### Finding the share of B replaced by Al that gives BAs (zinc blende) the wanted volume per atom

This entry searches for the share of B replaced by Al at which the volume per atom of BAs (zinc blende) is 15.566 Å³, allowing 0.500 Å³. PBEsol calculations in GPAW supply the values. The setup allows runs at 0, 25, 50, 75 and 100 %, with no settings in between or beyond these.

The first run, at 0 %, gives 13.605 Å³. Only one direction is open now. The first run used the setting at the edge of the range and fell short, so the next run uses 50 %. Its result is 18.032 Å³. A linear estimate from the last two points puts the target near 22 %. I run at 25 %, the closest setting, and get 15.875 Å³. This lies within the tolerance of the target, so the search ends here.